Among 16 iron-doped crystals, the one sought has a change in volume per atom of -0.50 %, allowing 0.05 %. Its change in volume per atom is obtained candidate by candidate with MACE-MPA-0 in MACE.

Earlier calculations give the distance to the site's neighbours of each candidate, as listed below.

| candidate | crystal structure | defect | mean distance to neighbours (Å) |
|---|---|---|---|
| V2AlO4 | I4_1/amd | Fe-doped, cell of 28 atoms | 2.1810 |
| TlNi2S2 | I4/mmm | Fe-doped, cell of 25 atoms | 2.2111 |
| MgO | rock salt | Fe-doped, cell of 54 atoms | 2.1642 |
| YCo2B2 | I4/mmm | Fe-doped, cell of 25 atoms | 1.9956 |
| CrAlCo2 | Heusler | Fe-doped, cell of 32 atoms | 2.4597 |
| ZrTiN2 | R-3m | Fe-doped, cell of 28 atoms | 2.2225 |
| MgZnSe2 | P-4m2 | Fe-doped, cell of 32 atoms | 2.4756 |
| NbAlCo2 | Heusler | Fe-doped, cell of 32 atoms | 2.5491 |
| V15Ru | Pm-3m | Fe-doped, cell of 32 atoms | 2.5608 |
| Al8CoCuRu2 | P4/mmm | Fe-doped, cell of 48 atoms | 2.4967 |
| YGa5Co | P4/mmm | Fe-doped, cell of 28 atoms | 2.4728 |
| BaTiO3 | R3m | Fe-doped, −3% biaxial strain in the (0001) plane, cell of 35 atoms | 2.0226 |
| InPd | CsCl type | Fe-doped, cell of 32 atoms | 2.8012 |
| CuAsS | Pnma | Fe-doped, cell of 24 atoms | 2.3301 |
| LiCuPd2 | Heusler | Fe-doped, cell of 32 atoms | 2.6189 |
| PdPtSi | half-Heusler | Fe-doped, cell of 24 atoms | 2.3939 |

Earlier results for iron-doped crystals show that those with a larger distance to the site's neighbours mostly have a smaller change in volume per atom. This guides the choice among the candidates. Starting with Fe-doped BaTiO3 gives -0.21 %. Since the result exceeds the target, Fe-doped MgO follows, its distance to the site's neighbours being larger at 2.1642 Å. The result is 0.46 %. The rule of thumb fails for Fe-doped MgO, whose result moved away from the target. The search continues with this in mind, as distance to the site's neighbours is not all that matters. With the result too high, Fe-doped V15Ru is chosen for its larger distance to the site's neighbours of 2.5608 Å. It returns -0.51 %. Here the crystal that was looked for is found, and no further candidates are needed.